Which of 11 point defects in crystals that contain hydrogen has a defect formation energy of 1.25 eV, within 0.20 eV? We calculated the defect formation energy with PET-OMat-S+D3(BJ) in UPET 0.3.1, one candidate at a time.

Values of the maximum shift of a host atom from earlier calculations are collected for all candidates in the following table.

| candidate | crystal structure | defect | max. shift of a host atom (Å) |
|---|---|---|---|
| Sr2FeH6 | Fm-3m | Fe interstitial, cell of 37 atoms | 0.13 |
| CsCaH3 | cubic perovskite | Ca vacancy, cell of 39 atoms | 0.08 |
| ScHF2 | P4/mmm | Cu interstitial, cell of 33 atoms | 0.61 |
| KLaZnH6 | P3m1 | K vacancy, cell of 53 atoms | 0.13 |
| AlH3 | Fd-3m | Al vacancy, cell of 63 atoms | 0.21 |
| LiH2N | I-4 | H interstitial, cell of 65 atoms | 0.63 |
| Mg3H4Se5 | P-3m1 | H interstitial, cell of 37 atoms | 2.77 |
| LiH3CS3 | Pna2_1 | H vacancy (site 3 of 3), cell of 63 atoms | 1.04 |
| SrLiTiH6 | F-43m | Sr vacancy, cell of 35 atoms | 0.48 |
| LiH2BrO | Cmcm | Li vacancy (2-fold site), cell of 39 atoms | 0.20 |
| LuHS | P4/nmm | H vacancy, cell of 23 atoms | 0.07 |

Earlier results for point defects in crystals that contain hydrogen show that those with a larger maximum shift of a host atom mostly have a lower defect formation energy. This trend was used to guide the choice among the candidates. We began with the H interstitial in Mg3H4Se5, for which the defect formation energy is 0.42 eV. With the value below the target, the search moved to the H vacancy in LiH3CS3, a crystal with a smaller maximum shift of a host atom (1.04 Å), which gives 1.14 eV. As this value matches the target within the tolerance, the search ends with this crystal, after two runs in total.